Finding a target band gap within crystals of three elements

One candidate at a time, PBE+D3 calculations in SIESTA 5.4.2 give the band gap of 15 crystals of three elements until one reaches 4.24 eV, within 0.20 eV. Candidates and their volume per atom, from earlier calculations:

```
candidate         structure  volume per atom (Å³)
Sr5CdO6                Pmmm                16.418
Na6CdBr8              Fm-3m                27.756
MgAl2O4              spinel                 9.720
LiZnSb               P6_3mc                20.412
KLi3Br4               Pm-3m                25.261
MgZnS2                P-4m2                21.148
AlInO3             P6_3/mmc                11.251
ZnGa2Te4               Ama2                30.379
CsCdF3     cubic perovskite                18.670
SiCO4                C222_1                 9.886
Hg6PbTe7                R3m                37.594
H4BrN                 P-43m                10.449
MgZnTe2               P-4m2                31.423
NaAlO2                 R-3m                 9.504
MgHgCl4               P-4m2                27.067
```

Among crystals of three elements, those with a larger volume per atom mostly have a smaller band gap, according to earlier results. The choice follows that. The first candidate is LiZnSb. Its band gap comes out as 0.25 eV. Too low. A crystal with a smaller volume per atom comes next: NaAlO2, at 9.504 Å³. It gives 5.00 eV. A straight line through the last two results puts the target at a volume per atom of about 11.249 Å³. Closest among those left is AlInO3 (11.251 Å³), which gives 2.09 eV. The last two points suggest, on a straight line, a volume per atom of about 9.960 Å³. With 9.886 Å³, SiCO4 is the closest remaining choice, giving 6.50 eV. The last result is above the target, so the search moves to a larger volume per atom. H4BrN, with 10.449 Å³, gives 4.37 eV. At 4.37 eV, H4BrN is close enough to 4.24 eV. This took five runs in all.